The mean nearest-neighbour distance of Cs2ZrZn3F12 (R-3m) is to be brought to 2.143 Å, within 0.002 Å, by adjusting the biaxial strain in the (0001) plane. All runs use r2SCAN in GPAW. Calculations are available only at the following settings: 0, +1.2, +2.4 and +3.6 %.

The run at +2.4 % returns 2.130 Å. At this stage the result is too low. It is known that stretching a crystal usually moves its atoms apart. The search therefore moves to +3.6 %, where the value is 2.143 Å. This lies within the tolerance, and the search ends here.